### Biaxial strain in the (001) plane and the band gap of AlAg2BS4 (I-4)

At which biaxial strain in the (001) plane does the band gap of AlAg2BS4 (I-4) reach 2.031 eV, within 0.004 eV? We answer this with PBEsol calculations in the unnamed plane-wave code. Runs are only possible at the settings -1.5, -0.75, 0, +0.75 and +1.5 %.

The search begins at 0 %, with a result of 2.008 eV.
This falls short of the target. A run at -0.75 % is needed to see which way to go, and it yields 2.030 eV.
With 2.030 eV at -0.75 %, the target of 2.031 eV is reached after two runs.